Which of 12 crystals that contain indium has a formation energy of -2.59 eV/atom, to within 0.09 eV/atom? The formation energy is calculated for one candidate at a time, with PBE in VASP.

The following table gives the known mean atomic mass for each candidate.

| candidate | mean atomic mass (u) |
|---|---|
| InGeSbS4 (I-4m2) | 62.5 |
| VInO3 (R32) | 42.8 |
| Al3InSbAs2P (Pmm2) | 62.3 |
| In2AsP (P2_1/m) | 83.9 |
| Zn2Al2GaInO8 (Cm) | 35.5 |
| Ti4In5Fe2 (P2/m) | 79.8 |
| Al3InO6 (Pc) | 29.2 |
| InNi2Bi (Immm) | 110.3 |
| Ga3InSb2As2 (Cmm2) | 89.7 |
| Ga3InSb4 (P3m1) | 101.4 |
| YSc4Ga2InN8 (C222) | 39.7 |
| CrInCN (P4/mmm) | 48.2 |

Among crystals that contain indium, a higher mean atomic mass has mostly gone with a higher formation energy in earlier results. This helps us decide which candidate to try.

1. For YSc4Ga2InN8, the first candidate, the calculated formation energy is -1.03 eV/atom.
2. This is too high, so the next candidate should have a lower mean atomic mass: Al3InO6, with 29.2 u. It gives -2.54 eV/atom.

That is within the tolerance, so the search ends here after two runs.